From a set of 10 crystals of space group Pa-3, a crystal with a formation energy of −0.193 eV/atom is sought, with a tolerance of 0.020 eV/atom. The formation energy is computed for one candidate at a time using PBEsol in Quantum ESPRESSO 7.5.

The following table gives the volume per atom of each candidate, taken from previous calculations.

| candidate | volume per atom (Å³) |
|---|---|
| BaSb2 | 43.7 |
| FeSe2 | 15.3 |
| PdSb2 | 22.6 |
| PdP2 | 15.4 |
| FeS2 | 12.6 |
| PtP2 | 15.4 |
| PdSe2 | 19.4 |
| SnSe2O6 | 15.5 |
| NiP2 | 13.1 |
| SiAs2 | 18.3 |

Among crystals of space group Pa-3, a larger volume per atom has mostly been found together with a higher formation energy in earlier results, and the search is directed accordingly.

The search begins with NiP2. Its formation energy is calculated to be −0.484 eV/atom. As the result is too low, a candidate with a larger volume per atom is taken next. For PdSb2 (22.6 Å³), the calculation gives −0.363 eV/atom. This is too low, so a crystal with a larger volume per atom is chosen next: BaSb2, with a volume per atom of 43.7 Å³. It gives −0.198 eV/atom. This is the crystal that was sought, and the search concludes here.